**Determination of the share of P replaced by N that yields a target Poisson's ratio in AlGa5As3P3 (Pm)**

Calculations with PBEsol in the unnamed code are used to find the share of P replaced by N at which the Poisson's ratio of AlGa5As3P3 (Pm) is 0.292, within 0.002. Within the present scheme, calculations are possible exclusively at 0, 33.3, 66.7 and 100 %.

The search begins at 0 %, where the value is 0.248. The search began at an extreme of the available settings. The value obtained there was too low, which leaves only settings on one side. Of these, 66.7 % is taken next and gives 0.281.

From a linear estimate based on the last two runs, the target lies at about 89 %. The next run is therefore made at 100 %, the nearest available setting, and gives 0.292. The target, 0.292, is thus reached within the tolerance after three runs.